### Search over pressure for a prescribed volume per atom in CoNiRuSi6 (Imm2)

The aim is to find the pressure at which the volume per atom of CoNiRuSi6 (Imm2) equals 13.2 Å³ to within 0.1 Å³. Calculations were performed with PBE in CP2K 2026.2. The computed settings are restricted to 0, 4, 8 and 16 GPa.

A first run was made at 0 GPa. It gives 13.7 Å³. The value obtained so far is too high, and pressure lowers the volume per atom. The search therefore moved to 4 GPa, where the result is 13.4 Å³.

A straight line through the last two runs reaches the target at about 6.7 GPa. The nearest available setting is 8 GPa, which gives 13.2 Å³. This meets the target within the tolerance, so the search terminates.